Crystals of four elements screened by minimum direct gap

Here the question is which of 10 crystals of four elements reaches a minimum direct gap of 4.32 eV, give or take 0.10 eV. The minimum direct gap is computed for one candidate at a time, with GLLB-SC in GPAW. The atomic positions and cell shapes had already been relaxed with r2SCAN, not with the method used for these calculations.

The mean atomic mass of each candidate is already known and is listed below.

| candidate | mean atomic mass (u) |
|---|---|
| Zn3HgTe2Se2 (Pm) | 101.23 |
| MgCd3Te2Se2 (P3m1) | 96.83 |
| CaZnSi2O6 (C2/c) | 25.76 |
| ZnCd2HgSe4 (Pm) | 100.83 |
| ScAlGa2N4 (Pm) | 33.43 |
| Cd5HgSeS5 (Cm) | 83.49 |
| Ti4Pb2O9F2 (C2/m) | 46.34 |
| BaTiSO2 (P4/mmm) | 49.85 |
| MgZn2CdTe4 (Cm) | 97.23 |
| LiGaSeS (I2_12_12_1) | 46.92 |

We can use a trend from earlier results for crystals of four elements: those with a higher mean atomic mass mostly show a smaller minimum direct gap. Starting with ZnCd2HgSe4, we obtain 0.85 eV. Since the result is below the target, the next candidate should have a lower mean atomic mass. We choose BaTiSO2 (49.85 u), which gives 1.93 eV. The result is too low. Going to a lower mean atomic mass leads us to CaZnSi2O6 (mean atomic mass 25.76 u), with a result of 7.42 eV. A linear estimate from the last two results places the target near a mean atomic mass of 39.36 u. The nearest remaining candidate is ScAlGa2N4 (33.43 u), which yields 4.47 eV. This is too high, so we move to a crystal with a higher mean atomic mass: Ti4Pb2O9F2, with 46.34 u. It gives 4.42 eV. That is within the tolerance, so the search ends with this crystal.